For CoSi2 (fluorite), the density of states near the Fermi level depends on the share of Co replaced by Ru. The aim is a density of states near the Fermi level of 0.40 states/eV per atom, within 0.01 states/eV per atom. We calculate it with PBEsol in the unnamed plane-wave code. The choice of setting is limited. A run can be made at 0, 25, 50, 75 and 100 % only.

We begin at 0 %. The result is 0.33 states/eV per atom. The value from the first run is too low. That run used the outermost setting, so nothing lies further in that direction. We therefore turn to 25 %, and obtain 0.40 states/eV per atom. The target of 0.40 states/eV per atom is thus met. The search required two runs.